To find a crystal among 8 crystals that contain tantalum with a volume per atom of 27.08 Å³, within 0.60 Å³, the candidates were calculated one by one with r2SCAN+rVV10, using VASP 6.6.1.

Each candidate's mean atomic mass was available in advance and is shown in the table below.

```
candidate          mean atomic mass (u)
TaAlRu2 (Heusler)                102.52
Ta2VC3 (P-6)                      74.81
TaRuN (P4/nmm)                    98.68
TaAs (I4_1md)                    127.94
K2TaNbO6 (P4/mmm)                 44.80
TaMoTe4 (P-6m2)                  131.22
TaMoTe4 (P2/m)                   131.22
TiTaAl2 (Pmmm)                    70.70
```

Previous results for crystals that contain tantalum indicated that the mean atomic mass and the volume per atom mostly rose together, with a higher mean atomic mass usually meaning a larger volume per atom. This informed the selection. For the first candidate, TiTaAl2, the calculation gave a volume per atom of 16.19 Å³. As the result lay below the target, TaAs was taken next for its higher mean atomic mass of 127.94 u, and it gave 17.30 Å³. The value fell short of the target, and TaMoTe4 (P-6m2), whose mean atomic mass of 131.22 u was higher, was calculated next. It gave 26.67 Å³. This was the crystal that had been sought, and the search ended there.